BaTaTe3 (P6_3/mmc): pressure required for a specified mean nearest-neighbour distance

For BaTaTe3 (P6_3/mmc), the pressure is varied until the mean nearest-neighbour distance reaches 2.94 Å within 0.01 Å. All runs use PBEsol in GPAW. Calculations can be performed at 0, 1.5, 3 and 4.5 GPa only.

The first run, at 0 GPa, gives 2.98 Å. The current value is too high. Since pressure usually brings the atoms closer together, the next run uses 1.5 GPa, which gives 2.96 Å.

From the last two runs, a linear estimate places the target at about 3.0 GPa. At 3 GPa, the nearest setting available, the result is 2.94 Å. This is within the tolerance of the target, and the search ends after three runs.